**Th3Ge2 (P4/mbm): setting the volume per atom by way of the biaxial strain in the (001) plane**

For Th3Ge2 (P4/mbm), where does the volume per atom hit 26.44 Å³, to within 0.03 Å³, as we vary the biaxial strain in the (001) plane? We find out with r2SCAN in the unnamed plane-wave code. We're limited here, because the only settings available for a run are -2.25, -1.5, -0.75 and 0 %.

We start at 0 %, which gives 26.63 Å³. The value so far is too high, and since stretching a crystal usually gives it more volume, the next setting to try is −0.75 %, which gives 26.42 Å³. At −0.75 % the result is 26.42 Å³, close enough to 26.44 Å³, and the search ends after two runs. For exactly 26.44 Å³, interpolation between the runs gives about −0.679 %.